### Density of Co3PdSi3Ge (R3) as a function of strain along [0001] under uniaxial stress

Calculations with PBE in Quantum ESPRESSO determine the strain along [0001] under uniaxial stress at which the density of Co3PdSi3Ge (R3) comes to 7.60 g/cm³, within 0.01 g/cm³. The available settings are limited to -3.6, -2.4, -1.2 and 0 %.

At 0 %, the first result is 7.53 g/cm³.

So far the value was too low. The next setting, -1.2 %, lies on the side indicated by the fact that stretching a crystal usually lowers its density. Its result was 7.56 g/cm³.

By a straight line through the two latest values, the target lies at about -2.8 %. At -2.4 %, the nearest setting, the result is 7.60 g/cm³.

This meets the target of 7.60 g/cm³ within the tolerance, and the search stops after three runs.